The aim is to find, among 12 crystals of space group R3m, one with a maximum zone-centre phonon frequency without LO shift of 368 cm⁻¹ within 30 cm⁻¹. Candidates are calculated one after the other with SevenNet-0 in SevenNet 0.13.0. Values of the mean nearest-neighbour distance for all candidates were available from earlier calculations and are collected below.

```
candidate   mean nearest-neighbour distance (Å)
Sr2ClF3                                   2.535
TiMoN                                     2.053
ZrHf2NbO8                                 2.183
ZnSnTeSe                                  2.729
MgZnCd3Te5                                2.795
AlB4As4N                                  1.951
GaInCdO4                                  2.065
ScB4N5                                    1.579
K5AuSeC                                   2.835
In4CdSb4S                                 2.774
AlB4Sb4N                                  2.076
BiSb                                      3.041
```

Among crystals of space group R3m, a larger mean nearest-neighbour distance has mostly gone with a lower maximum zone-centre phonon frequency without LO shift in earlier results, and the search uses this as a guide.

A first calculation for ZnSnTeSe gives 191 cm⁻¹. The value is too low, so we turn to Sr2ClF3, whose mean nearest-neighbour distance is smaller at 2.535 Å. Its result is 315 cm⁻¹. Below the target, the search moves to a smaller mean nearest-neighbour distance and takes AlB4Sb4N (2.076 Å). This gives 953 cm⁻¹. This lies above the target. With its larger mean nearest-neighbour distance of 2.183 Å, ZrHf2NbO8 is calculated next and gives 556 cm⁻¹. After four runs, the search was closed without finding the sought crystal. The results indicate that a match requires mean nearest-neighbour distance from 2.183 Å to 2.535 Å. None of the candidates not yet computed lies within these bounds. The best result was 315 cm⁻¹, obtained for Sr2ClF3.